For TaW2N3 (Amm2), the biaxial strain in the (100) plane is sought at which the density equals 15.272 g/cm³ to within 0.050 g/cm³. The runs were made in VASP 6.6.1 with PBEsol. Runs are possible at -1.5, 0, +1.5 and +3 % and at no other settings.

A first run was made at 0 %, giving 15.911 g/cm³.

Because stretching a crystal usually lowers its density, a value that is too high indicates on which side the next setting should lie. The run is therefore made with +3 %. It gives 15.282 g/cm³. The result lies within the tolerance of the target, and no further runs are made. In total, two runs were required.